The search covers 11 crystals with the rock-salt structure that contain selenium, looking for a volume per atom of 22.52 Å³ within 0.50 Å³. I calculated the volume per atom for one candidate at a time, with MACE-MPA-0 in MACE 0.3.16.

What we did know from the start is the mean atomic mass of each crystal:

| candidate | mean atomic mass (u) |
|---|---|
| PbSe | 143.09 |
| ZrSe | 85.10 |
| BiSe | 143.98 |
| NdSe | 111.61 |
| CuSe | 71.26 |
| ScSe | 61.96 |
| GeSe | 75.80 |
| CdSe | 95.69 |
| InSe | 96.90 |
| SnSe | 98.84 |
| BeSe | 43.99 |

Among crystals with the rock-salt structure that contain selenium, a higher mean atomic mass has mostly gone with a larger volume per atom in earlier results. I used that to guide the choice.

For the first run I took ScSe, and the result is 20.34 Å³. The result is below the target. I therefore moved to a crystal with a higher mean atomic mass, namely GeSe (75.80 u), which gives 22.69 Å³. This is close enough to the target of 22.52 Å³, so the search ends here, after two runs.